For Si3Ge (R3m), the share of Ge replaced by Sn is to be found at which the bulk modulus comes to 87.44 GPa, with a tolerance of 0.70 GPa. The runs are done with PBEsol in the unnamed code. No settings other than 0, 33.3, 66.7 and 100 % are accessible for the runs.

The first run is made at 66.7 %, and 78.67 GPa is obtained. Too low a value is found, but one run does not show the direction. A second run at 33.3 % gives 83.14 GPa. From a straight line through the last two results, the target is expected near 1 %. The run is made at 0 % and gives 87.66 GPa. This result is accepted, as it falls within the tolerance of the target. The search required three runs.